Among 11 crystals that contain tantalum, one with a density of 11.9 g/cm³ is wanted. Results within 0.1 g/cm³ count as a match. The density comes from PET-OMat-S calculations in UPET, done for one candidate after another.

Each candidate has a known mean atomic mass. These values are given below.

```
candidate,structure,mean atomic mass (u)
TaNb2Ru9,P-3m1,106.4
TaW3,Cmmm,183.1
Ta2VRu2N5,P-6m2,68.5
TaW2Si6,C222,79.7
TaMo2CN2,P3m1,68.8
Ta3Cd2,P4/mbm,153.5
TaAl2C2,P6_3/mmc,51.8
Ta2Ni3Ru3,Pmmm,105.1
ZrTaGe2,Immm,104.4
HfTa3Si4,Pm,104.2
ZrTaC2,P3m1,74.0
```

Among crystals that contain tantalum, a higher mean atomic mass mostly goes with a higher density. This is known from earlier results. It helps us choose the next candidate. The search begins with TaAl2C2. Its density is 6.9 g/cm³. This result is too low. So the next candidate should have a higher mean atomic mass. I chose TaNb2Ru9, with a mean atomic mass of 106.4 u. It gives 11.9 g/cm³. This crystal meets the target. No further candidates need to be checked.